Finding the biaxial strain in the (001) plane that gives LiInTeO (Pmm2) a chosen volume per atom

We want to find the biaxial strain in the (001) plane at which LiInTeO (Pmm2) has a volume per atom of 21.97 Å³, give or take 0.01 Å³. To do so, we run calculations with PBE in the unnamed plane-wave code. It helps to keep in mind that the calculations cover just -2.25, -1.5, -0.75 and 0 %, and nothing beyond these settings.

We begin at 0 %, which gives 22.05 Å³. It is known that stretching a crystal usually gives it more volume. Because the result obtained so far is too high, the next run uses -0.75 %, and it yields 22.01 Å³. A straight line through the last two runs reaches the target at about -1.50 %. The nearest available setting is -1.5 %, which gives 21.97 Å³. This result is within the tolerance, which brings the search to an end.